To find the biaxial strain in the (0001) plane that brings the minimum direct gap of WMoSeS3 (P3m1) to 1.03 eV (within 0.02 eV), I ran a series of LDA calculations in GPAW 26.7.0. The only settings I can do runs at are -1.6, -0.8, 0, +0.8 and +1.6 %.

I started at −0.8 % and got 1.32 eV. The value is above the target, and with a single point I can't tell the direction, so I tried −1.6 % next, which gives 1.43 eV.

A linear estimate from the last two runs gives roughly +1.31 %, so the next run was at +1.6 %, the closest I can do, with 1.02 eV. +1.6 % meets the target with 1.02 eV, so I stopped there after three runs.